### Search over pressure for a target change in volume per atom of Ti2AlBiO6 (P4/mmm)

The aim was to find the pressure at which the change in volume per atom of Ti2AlBiO6 (P4/mmm) reached -3.332 %, within 0.200 %. Each run was a MACE-MPA-0 calculation in MACE 0.3.16. Runs were possible only at 2.5, 5, 7.5 and 10 GPa.

A first run was made at 7.5 GPa, giving -4.634 %. The result lay below the target, and a second point was needed to find the direction. At 10 GPa the value was -5.939 %. The straight line through the two latest points met the target at about 5.0 GPa. At 5 GPa, the nearest available setting, the result was -3.232 %. The result matched the target of -3.332 % within the tolerance, and no further runs were made.

The table below lists all runs described above, in the order in which they were made.

| pressure (GPa) | change in volume (%) |
|---|---|
| 7.5 | -4.634 |
| 10 | -5.939 |
| 5 | -3.232 |